A minimum direct gap of 4.151 eV, within 0.100 eV, is the target for a search among 9 crystals of space group I4_1/a. Each candidate is calculated in turn with LDA in VASP 6.6.1. For each candidate, the formation energy has been obtained in earlier calculations. The values are as follows.

\begin{tabular}{lr}
\hline
candidate & formation energy (eV/atom) \\
\hline
SiGeS4 & -0.540 \\
CaMoO4 & -2.912 \\
ZrHfO4 & -3.929 \\
AgTcO4 & -1.380 \\
CdCu2O4 & -0.991 \\
HfTiO4 & -3.725 \\
SrAu2S4 & -0.788 \\
SrAu2Se4 & -0.620 \\
SrAu2O4 & -1.454 \\
\hline
\end{tabular}

Among crystals of space group I4_1/a, a higher formation energy has mostly gone with a smaller minimum direct gap in earlier results. The choice of candidate is guided by this. The search starts with CaMoO4, which gives 3.344 eV. As the last value lies below the target, HfTiO4, with a lower formation energy of -3.725 eV/atom, follows. It yields 3.334 eV. A step away from the target is seen for HfTiO4, against the rule of thumb. The formation energy is thus not all that matters. The search is resumed. A lower formation energy is sought because the last value is too low. The candidate ZrHfO4 (-3.929 eV/atom) is taken and gives 4.151 eV. For ZrHfO4, the 4.151 eV obtained lies within the tolerance, so ZrHfO4 is taken as the answer.